At what pressure does the volume per atom of HfWMo2N4 (P3m1) come to 10.21 Å³, within 0.01 Å³? Calculations with r2SCAN in VASP will settle this. The calculations are limited to a fixed set of settings, namely 0, 2.5, 5, 7.5 and 10 GPa, and no values in between are available.

The first run, at 0 GPa, gives 10.43 Å³.

The value so far is too high. Since pressure lowers the volume per atom, the next setting should lie on the side this indicates, and so we take 5 GPa, which gives 10.29 Å³.

Treating the last two runs as lying on a straight line, the target falls at about 7.9 GPa. At 7.5 GPa, the nearest available setting, we find 10.22 Å³.

That meets the tolerance, and we can stop after three runs.